### Screening films that contain zinc for a specified electron affinity

With optB88-vdW in SIESTA, 8 films that contain zinc are calculated one at a time until an electron affinity within 0.05 eV of 4.05 eV is found. Before these calculations, all structures were relaxed with PBEsol.

Values of band gap from earlier calculations are given for all candidates in the table below.

| candidate | crystal structure | film | band gap (eV) |
|---|---|---|---|
| MgZnHg3Te5(100) | Imm2 | 9.1 Å | 1.26 |
| MgZnCdP2(11-20) | – | 8 Å, Cd at the surface | 0.41 |
| BaZnSO(100) | Cmcm | 9.8 Å | 2.26 |
| Zn4CdTe2Se3(11-20) | R3m | 4.2 Å | 2.65 |
| ZnSnSb2(110) | I-42d | 4.4 Å | 0.53 |
| MgZn2P2(11-20) | – | 8 Å, Zn at the surface | 1.01 |
| ZnSiN2(11-20) | R3m | 9.2 Å | 1.31 |
| MgZnPI(11-20) | P3m1 | 8.5 Å | 1.73 |

Among films that contain zinc, earlier calculations indicate that a larger band gap usually goes with a smaller electron affinity, and the search is guided accordingly. The calculation of ZnSnSb2(110), as first candidate, yields 4.30 eV. This is too high, so a crystal with a larger band gap is taken next: MgZnHg3Te5(100), with 1.26 eV. It gives 4.03 eV. The crystal sought has thus been found, and the search is complete.